Which of these 13 crystals of two elements has a minimum direct gap of 6.2 eV, within 0.3 eV? We calculate the minimum direct gap with HSE06 in VASP, one candidate at a time. Keep in mind that the structures were not relaxed with the same method: the relaxation was done with r2SCAN.

Here are the candidates together with their known mean atomic mass.

| candidate | mean atomic mass (u) |
|---|---|
| BeO (P4_2/mnm) | 12.51 |
| SiGe (Pnnm) | 50.36 |
| Mg3As2 (P4_2/nmc) | 44.55 |
| NaF (rock salt) | 20.99 |
| Ge7Sn5 (C2) | 91.83 |
| CaC2 (I4/mmm) | 21.37 |
| Mg2Pb (antifluorite) | 85.27 |
| SiS2 (rutile) | 30.74 |
| MgSe (NiAs type) | 51.64 |
| MoN2 (P6_3/mmc) | 41.32 |
| Nb2S5 (C2/c) | 49.44 |
| FeSe2 (Pnnm) | 71.26 |
| TiO2 (P4_2/mnm) | 26.62 |

Among crystals of two elements, a higher mean atomic mass has mostly gone with a smaller minimum direct gap in earlier results. This tells us where to look first.

We begin with Ge7Sn5, which gives 0.6 eV.

We fell short, so next comes Mg3As2, whose mean atomic mass of 44.55 u is lower. Its result is 1.9 eV.

Too low. We therefore choose BeO, with a lower mean atomic mass of 12.51 u, and obtain 9.2 eV.

A straight line through the last two results puts the target at a mean atomic mass of about 25.68 u. Of the candidates left, TiO2 comes nearest, with 26.62 u, and it gives 3.3 eV.

The linear estimate gives a mean atomic mass of about 19.68 u. The nearest candidate left is NaF, whose mean atomic mass is 20.99 u, and its result is 8.7 eV.

A linear estimate from the last two results points to a mean atomic mass near 23.60 u. The closest remaining candidate is CaC2 (21.37 u), which gives 3.8 eV.

After six runs, the search ends without a match. The results so far, together with the rule that guided the search, place the wanted crystal at a mean atomic mass between 20.99 u and 21.37 u, but none of the untried candidates falls in that range. The closest result was that of CaC2, at 3.8 eV.